For NaBr (rock salt), the pressure giving a band gap of 6.974 eV (within 0.030 eV) is determined by a series of G0W0@PBEsol runs in VASP. The crystal structures had been relaxed beforehand with PBEsol. Calculations are available for 0, 1.5, 3 and 6 GPa only.

At 0 GPa, the first run yields 6.685 eV.

The first run was made at the extreme setting and gave a value that is too low, so only settings on one side remain. The next run, at 3 GPa, gives 7.032 eV.

Between 0 GPa and 3 GPa the target must be crossed, so 1.5 GPa is calculated next and gives 6.869 eV.

The results for the neighbouring settings 1.5 GPa and 3 GPa bracket the target of 6.974 eV, and no setting in between is available. Neither is within the tolerance. 3 GPa is closest, with 7.032 eV. By linear interpolation the target corresponds to about 2.5 GPa.

Each run described above is listed in the table, in order of execution.

```
pressure (GPa),band gap (eV)
0,6.685
3,7.032
1.5,6.869
```